### Finding the strain along [0001] under uniaxial stress that gives K2MoBr3Cl3 (R3m) a chosen volume per atom

The task is to find the strain along [0001] under uniaxial stress at which the volume per atom of K2MoBr3Cl3 (R3m) reaches 30.315 Å³, within 0.020 Å³. Calculations with PBE in GPAW answer it. Only -2.25, -1.5, -0.75 and 0 % can be used. Other settings are not available for runs.

The first run is at 0 %. It gives 30.559 Å³. So far the result is too high. Since stretching a crystal usually gives it more volume, the search moves to −0.75 %. That run gives 30.458 Å³. The last two runs suggest, on a straight line, a setting of about −1.81 %. The nearest available one is −1.5 %. At −1.5 %, the value is 30.366 Å³. A straight line through the last two runs reaches the target at about −1.92 %. The nearest available setting is −2.25 %. It gives 30.282 Å³. The search ends without a match. The results for −2.25 % and −1.5 % bracket 30.315 Å³. No setting lies between them. Neither is close enough. The best is −2.25 %, which gives 30.282 Å³. A line through both results crosses the target near −1.96 %.

The following table gathers every run from the text. Each appears in the order it was made.

```
strain (%)	volume per atom (Å³)
0	30.559
-0.75	30.458
-1.5	30.366
-2.25	30.282
```